At which biaxial strain in the (001) plane does the mean nearest-neighbour distance of Si3Ge3Sn2 (Pm) reach 2.478 Å, within 0.002 Å? To answer this, calculations with PBE in CP2K 2026.2 are run at several settings. In answering it, we can draw only on calculations at -2.4, -1.2, 0, +1.2 and +2.4 %, the settings at which runs are possible.

A first calculation at +1.2 % returns 2.491 Å. The result up to this point is too high. It is known that stretching a crystal usually moves its atoms apart, so the setting has to be shifted accordingly, and with -1.2 % the calculation gives 2.468 Å. A straight line through the last two runs reaches the target at about -0.2 %. The nearest available setting is 0 %, and there the result is 2.479 Å. With this result inside the tolerance, the search stops, having taken three runs in total.